Searching sheets that contain gold for a target energy above the bulk

Among 9 sheets that contain gold, the one with an energy above the bulk of 0.459 J/m², within 0.010 J/m², is sought. The energy above the bulk is calculated for one candidate at a time, with PBE+D3(BJ) in VASP.

For each candidate, mean nearest-neighbour distance has already been calculated. The results are given in the table.

| candidate | form | mean nearest-neighbour distance (Å) |
|---|---|---|
| LiAuI4 | 2 layers | 2.712 |
| Au2WS4 | single layer | 2.332 |
| AuSbS2 | 3 layers | 2.507 |
| ScAuSeS | 2 layers | 2.474 |
| InAuSe2 | 2 layers | 2.581 |
| AuBr | 4 layers | 2.488 |
| CuAuO4F2 | 2 layers | 1.630 |
| AuBiAsBr | 3 layers | 2.806 |
| AuBiAsCl | 3 layers | 2.762 |

For sheets that contain gold, earlier results indicate that mean nearest-neighbour distance and energy above the bulk mostly rise together. The candidates are chosen with this in mind.

For LiAuI4, taken first, an energy above the bulk of 0.313 J/m² is found.

This is too low. So a crystal with a larger mean nearest-neighbour distance is taken next: AuBiAsBr, with 2.806 Å. It gives 0.463 J/m².

The crystal sought has therefore been found.